The aim is a volume per atom of 24.75 Å³ for CdHg3SeS3 (Amm2), within 0.10 Å³, and the setting to vary is the share of Hg replaced by Mg. Each run is a PET-OMat-S+D3(BJ) calculation in UPET 0.3.1. Keep in mind that the only settings I am able to compute are 0, 33.3, 66.7 and 100 %.

I begin at 33.3 %, which gives 25.63 Å³. So far the result is too high, but one point alone does not show the direction. At 100 % I obtain 23.78 Å³. The linear estimate from the last two runs is about 65 %. The nearest setting I can use is 66.7 %, and there I obtain 24.68 Å³. The result lies within the tolerance of the target, so I am done after three runs.